## A crystal among crystals of space group I4/mmm with the target maximum zone-centre phonon frequency without LO shift

I went looking among 12 crystals of space group I4/mmm for one with a maximum zone-centre phonon frequency without LO shift of 435.83 cm⁻¹ (tolerance 20.00 cm⁻¹), running VASP with PBE on one candidate after another. Earlier calculations give the mean nearest-neighbour distance for each candidate, as follows:

| candidate | mean nearest-neighbour distance (Å) |
|---|---|
| Ti2Cd | 2.83 |
| Ca4P2O | 2.54 |
| Ca4Bi2O | 2.73 |
| Bi2SeO2 | 2.54 |
| Hf2Cd | 3.07 |
| NiCu2 | 2.52 |
| Al2SeO2 | 2.14 |
| Sc4GaN5 | 2.20 |
| Zr2Cd | 3.09 |
| Nb2WMo2 | 2.77 |
| TaAl3 | 2.73 |
| Ni2Pt | 2.53 |

From what we already know about crystals of space group I4/mmm, a lower maximum zone-centre phonon frequency without LO shift usually comes with a larger mean nearest-neighbour distance. That guided the next pick. For Sc4GaN5, my first calculation, I got 678.98 cm⁻¹. Too high. Next I took Ca4P2O, whose mean nearest-neighbour distance is larger (2.54 Å), and got 442.43 cm⁻¹. So this is the crystal I was looking for, and I stopped after two runs.